**Search over strain along [0001] under uniaxial stress for the target volume per atom of ScInN2 (R-3m)**

At which strain along [0001] under uniaxial stress does the volume per atom of ScInN2 (R-3m) reach 12.064 Å³, within 0.020 Å³? We answer this with PBE calculations in VASP. The available runs cover -3, -1.5, 0, +1.5 and +3 % and no other settings.

Starting at 0 %, the calculation gives 12.280 Å³.

The value so far is too high. Since stretching a crystal usually gives it more volume, the search moves to -3 %, which gives 12.063 Å³.

The result matches the target of 12.064 Å³ within the tolerance, and the search stops after two runs.

Between the runs, exactly 12.064 Å³ corresponds to about -2.99 % by interpolation.